For Nb3Sb2 (R-3m), we seek the pressure at which the lattice parameter c comes to 21.176 Å within 0.010 Å, using PBEsol calculations in VASP 6.6.1. Calculations are available only at 0, 1, 2 and 4 GPa, so the answer must be chosen from these settings.

At 1 GPa, the starting point, the result is 21.376 Å. The value so far is too high. Since pressure usually shortens the lattice parameters, the next run uses 2 GPa, which gives 21.307 Å.

From a linear estimate based on the last two runs, the target should lie near 3.9 GPa. The run at 4 GPa, the nearest available setting, gives 21.174 Å. This meets the target: at 4 GPa, the value is 21.174 Å, found after three runs.